Goal: a band gap of 2.29 eV (within 0.01 eV) for Ba2ZrTiO6 (Pmm2), to be reached by adjusting the biaxial strain in the (001) plane. All runs used AM05 in SIESTA. Structures used here came from an earlier relaxation with PBE. Runs were possible only at -2.25, -1.5, -0.75 and 0 %.

A first calculation at 0 % gave 2.24 eV. The first run had used a setting at one end of the range, and its result was too low. Only settings on one side were left, so -0.75 % came next. It gave 2.26 eV. The last step went the right way but not far enough, so the next run was at -2.25 %, further on. It gave 2.33 eV. A straight line through the last two runs reached the target at about -1.39 %. The nearest available setting was -1.5 %, which gave 2.29 eV. The result lay within the tolerance, so the search stopped there.